We searched 12 crystals that contain sodium for one with a formation energy of -0.6877 eV/atom, within 0.0800 eV/atom, calculating the formation energy of each candidate in turn with PBEsol in VASP.

For each candidate, the volume per atom was available from previous calculations. These values are listed here.

| candidate | volume per atom (Å³) |
|---|---|
| Na4Zn4SiSe2C (I4mm) | 19.3 |
| NaCa2LiSi2H2O8 (P1) | 11.2 |
| NaTi2O4 (spinel) | 11.4 |
| NaTi2BiO6 (I-42m) | 11.3 |
| RbNaTa2O6 (Amm2) | 12.7 |
| Na2BiSbO6 (R3) | 12.5 |
| Cs2NaLaBr5Cl (I4mm) | 36.9 |
| NaNO3 (R3m) | 12.1 |
| NaLaSn2O6 (Imm2) | 12.9 |
| NaSnS2 (R-3m) | 21.7 |
| NaLuPd6O8 (Pm-3) | 11.6 |
| NaGaSO (P3m1) | 16.9 |

Previous results for crystals that contain sodium pointed to a higher formation energy in those with a larger volume per atom, and this served as the guide for the search. First, NaTi2BiO6 was calculated, giving a formation energy of -2.5050 eV/atom. Because the last result was too low, NaSnS2, with a larger volume per atom of 21.7 Å³, was calculated next and gave -0.7326 eV/atom. That result matched -0.6877 eV/atom within the tolerance, so the search stopped after two runs.